To find which of 16 crystals of space group P2 reaches a formation energy of -1.97 eV/atom within 0.10 eV/atom, the candidates are calculated one after another with VASP 6.6.1 at the PBEsol level. Earlier calculations provide the volume per atom for every candidate, as summarised below.

```
candidate      volume per atom (Å³)
ScGeSbTe4                     29.47
FeNiW2O8                      10.62
ZrTaMoSi6                     14.54
TiTaWSi6                      13.80
TaAl2PO8                       9.04
ZrHfCoNi3Si4                  13.26
Li6SbAsO8                      8.93
Na6BiSbO8                     12.73
Lu2TaNbO8                     11.73
TiNbVSi6                      13.58
Zr2Si3GeO12                   15.06
Ti2Al5Ni                      15.04
Cu4SeSO2                      14.19
Ca2Ag3AuSi2S8                 20.67
HfTa2Si2Ge4                   15.71
MgCuMo2O8                     10.68
```

Among crystals of space group P2, earlier results indicate that a larger volume per atom mostly goes together with a higher formation energy, which served as a guide in selecting the next candidate. The first calculation, for Ti2Al5Ni, returns -0.24 eV/atom. Because the last value is too high, Li6SbAsO8 is chosen next for its smaller volume per atom of 8.93 Å³, yielding -1.93 eV/atom. This value matches the target of -1.97 eV/atom within the tolerance, so this crystal is the one sought.